# Search over pressure for the wanted mean nearest-neighbour distance of Sc2Sn2O7 (Fd-3m)

This part of the work searches over pressure for Sc2Sn2O7 (Fd-3m) until its mean nearest-neighbour distance matches 2.043 Å to within 0.002 Å, using PBEsol calculations in GPAW. Only 0, 3, 6 and 12 GPa are open to us as settings for the runs.

Starting from 0 GPa, we get 2.075 Å.

So far the result is too high. Since pressure usually brings the atoms closer together, we moved to 3 GPa next, and that gave 2.066 Å.

From the last two points, a straight line hits the target at roughly 10.7 GPa. The closest setting on offer is 12 GPa, with a result of 2.043 Å.

That result falls inside the tolerance, which completes the search.